The question here is at which biaxial strain in the (0001) plane the mean nearest-neighbour distance of Ta4NbC5 (R-3m) reaches 2.2270 Å, within 0.0007 Å, and we answer it with PBE calculations in VASP 6.6.1. The calculations can only be carried out at -1.5, -1, -0.5 and 0 %, so the answer has to come from among these settings.

The search begins at 0 %, where the value is 2.2358 Å.

Our current value is too high. Physics points the way here: stretching a crystal usually moves its atoms apart. Following that, we moved to -0.5 % and obtained 2.2313 Å.

Fitting a straight line through the two most recent results gives about -0.98 %, and the nearest setting, -1 %, yields 2.2267 Å.

This lies within the tolerance of the target, so the search ends here, after three runs.